Among 12 crystals of the Cu3Au type, the one with a longitudinal speed of sound of 5.635 km/s, within 0.100 km/s, was sought. The longitudinal speed of sound was calculated for one candidate at a time at the PET-OMAD-S level with UPET 0.3.1.

The table below summarizes the mean atomic mass of the candidates, which was known prior to the search.

| candidate | mean atomic mass (u) |
|---|---|
| Ni3Sn | 74 |
| Ag3Pd | 108 |
| Al3Cu | 36 |
| Ni3Ge | 62 |
| ZrPd3 | 103 |
| ZrIr3 | 167 |
| Ag3Pb | 133 |
| SrPb3 | 177 |
| NaGe3 | 60 |
| ZrHg3 | 173 |
| Cu3Pt | 96 |
| LiAu3 | 149 |

Among crystals of the Cu3Au type, a higher mean atomic mass has been found in earlier results to go mostly with a lower longitudinal speed of sound, and the selection was guided accordingly.

A value of 4.076 km/s was obtained for the first candidate, Ag3Pd. As the value was too low, Al3Cu was taken next because of its lower mean atomic mass of 36 u. A value of 5.638 km/s was obtained. Since this result lies within the tolerance, the search was concluded with this crystal.